A value of the biaxial strain in the (0001) plane is sought for which GaInSe2 (P-6m2) has a density of 5.344 g/cm³, within 0.010 g/cm³. The density is calculated with PBE+D3(BJ) using VASP 6.6.1. Calculations are available only at the settings -1.6, -0.8, 0, +0.8 and +1.6 %.

The first run, at 0 %, gives 5.279 g/cm³. The current value being too low, the next setting is taken on the side indicated by the fact that stretching a crystal usually lowers its density. At -1.6 %, 5.403 g/cm³ is found. From a straight line through the two latest points, the target is expected at about -0.84 %. A run at -0.8 %, the nearest possible setting, gives 5.340 g/cm³. Agreement with the target within the tolerance is reached, and the search is closed, three runs having been made.